Which of 8 crystals of space group P6_3/mmc has a volume per atom of 24.97 Å³, within 0.80 Å³? The volume per atom is calculated for one candidate at a time with PBEsol+D3(BJ) in VASP.

The mean atomic mass of each candidate is already known and listed below.

| candidate | mean atomic mass (u) |
|---|---|
| InSe | 97 |
| MgBr2 | 61 |
| Cu | 64 |
| MgCl2 | 32 |
| GaSe | 74 |
| InTe | 121 |
| MgF2 | 21 |
| MgI2 | 93 |

Within crystals of space group P6_3/mmc, the volume per atom is mostly larger where the mean atomic mass is higher. Earlier results show this trend. It guides which candidate comes next.

The first run is for MgI2. Its volume per atom is 38.43 Å³.

Above the target. The search turns to MgCl2, whose mean atomic mass is 32 u, a lower value. Its result is 24.77 Å³.

The crystal meets the target. No further candidates are needed.